# Finding a target Young's modulus among crystals of space group Pmm2 that contain molybdenum

The question is which of 13 crystals of space group Pmm2 that contain molybdenum has a Young's modulus of 116.6 GPa, within 10.0 GPa. We calculate the Young's modulus one candidate at a time with SevenNet-l3i5 in SevenNet.

For each candidate, the mean nearest-neighbour distance from earlier calculations is listed below.

```
candidate,mean nearest-neighbour distance (Å)
TaMoC2,2.228
ZrPd6Mo,2.766
Zr2HfMoN4,2.240
TaWMo2P4,2.453
WMoN2,2.195
ZrNi6Mo,2.487
VMoN2,2.107
Ti2WMoSi4,2.569
TiMoN2,2.160
Ti2TaMoSi4,2.599
CrMoC2,2.094
TaWMo2As2P2,2.487
TaWMo2As4,2.561
```

Among crystals of space group Pmm2 that contain molybdenum, those with a larger mean nearest-neighbour distance mostly have a lower Young's modulus, judging by earlier results. That shapes which candidate we try.

We start with Ti2TaMoSi4. Its Young's modulus is 142.8 GPa.

That is too high, so we move to a crystal with a larger mean nearest-neighbour distance: ZrPd6Mo, at 2.766 Å. It gives 118.3 GPa.

So this is the one, and the search ends here.